Which of 11 crystals that contain niobium has a transverse speed of sound of 3.943 km/s, within 0.050 km/s? To answer this, the transverse speed of sound is calculated for one candidate at a time with SevenNet-l3i5 in SevenNet. Each candidate is listed below together with its mean atomic mass, which is already known.

```
candidate      structure  mean atomic mass (u)
TiNbAl4             Amm2                    41
TaNbIr4Mo2Si4         Pm                   112
Ba2SrNb3O9         P-3m1                    52
Sr3Hf2NbO9        P4/mmm                    57
ScNbPb2O6           Amm2                    65
TiNbAl5Co         P4/mmm                    42
TiNb2CN2           P-6m2                    46
NbAlO4            I4_1/a                    31
Ta2Nb3P5            C2/m                    80
Ba3Nb2PbO9         P-3m1                    63
Nb8Ag2O21           C2/m                    42
```

The choice is guided by earlier results for crystals that contain niobium: within that group, those with a higher mean atomic mass mostly show a lower transverse speed of sound.

First, TaNbIr4Mo2Si4 is calculated, giving a transverse speed of sound of 2.198 km/s. The result is below the target, which points to a crystal with a lower mean atomic mass. TiNb2CN2, whose mean atomic mass is 46 u, gives 3.970 km/s. That is within the tolerance: TiNb2CN2 gives 3.970 km/s, and two runs were needed in all.